Among 8 crystals of space group P6/mmm, one is sought whose transverse speed of sound equals 2.62 km/s within 0.06 km/s. Each candidate is calculated in turn with MACE-MPA-0 in MACE.

The mean atomic mass of each candidate is already known and is listed in the table below.

\begin{tabular}{lr}
\hline
candidate & mean atomic mass (u) \\
\hline
YSc3B8 & 26 \\
GaCo3Ge2 & 65 \\
ZrCo6Si6 & 47 \\
MnCoGe2 & 65 \\
GaIr3Ge2 & 132 \\
GaRh3Ge2 & 87 \\
MnIrGe2 & 98 \\
Li2LaAl3 & 39 \\
\hline
\end{tabular}

Among crystals of space group P6/mmm, a higher mean atomic mass has mostly gone with a lower transverse speed of sound in earlier results, and the search makes use of this.

The search begins with ZrCo6Si6, and the calculation gives 4.04 km/s. This is too high, so the next candidate should have a higher mean atomic mass: GaRh3Ge2, with 87 u. It gives 2.81 km/s. From the last two results, a linear estimate puts the target at a mean atomic mass of about 93 u. The best match among the remaining candidates is MnIrGe2, with 98 u. It gives 2.61 km/s. This crystal meets the target of 2.62 km/s within the tolerance, and the search ends after three runs.